At which pressure does the band gap of MgSc2GeO6 (P2_1/c) come to 5.11 eV, within 0.01 eV? Runs with r2SCAN+D3(BJ) in the unnamed code were made to find out. The structures used here came from an earlier relaxation with r2SCAN. Runs were possible only at the following settings: 0, 5, 10 and 15 GPa.

At 0 GPa, the first run gave 5.02 eV.

After the first run at an extreme setting gave a value that was too low, the search was limited to settings on one side. The result for 5 GPa was 5.10 eV.

That met the target of 5.11 eV within the tolerance, so the search stopped.